Crystals that contain arsenic screened for a given density

Calculations with r2SCAN+rVV10 in VASP were made, one candidate at a time, to find which of 12 crystals that contain arsenic had a density of 5.192 g/cm³ within 0.100 g/cm³.

The mean atomic mass of each candidate was already known and is listed below.

| candidate | structure | mean atomic mass (u) |
|---|---|---|
| NaMgAs | P4/nmm | 40.7 |
| ScAlAs2 | P4/mmm | 55.4 |
| Al2AsP | Pmn2_1 | 40.0 |
| GaAlAs2 | P4/mmm | 61.6 |
| Ga2In2AsP3 | Pm | 67.1 |
| AsPTe2Se | R3m | 88.0 |
| In2AsP | Pmn2_1 | 83.9 |
| TiAsCl | P3m1 | 52.7 |
| Ga2AsP | Pmn2_1 | 61.3 |
| B3AsN2 | R32 | 22.6 |
| Al2GaInSbAsP2 | Cm | 62.1 |
| InBAsP | R3m | 57.9 |

Previous results for crystals that contain arsenic indicated that the density mostly rose with the mean atomic mass, those with a higher mean atomic mass having a higher density. The search followed this.

1. The search began with Al2GaInSbAsP2, which gave 4.280 g/cm³.
2. Too low, so the search moved to a higher mean atomic mass, choosing In2AsP at 83.9 u. It gave 5.200 g/cm³.

That result was within the tolerance, and the search among the crystals ended with this one.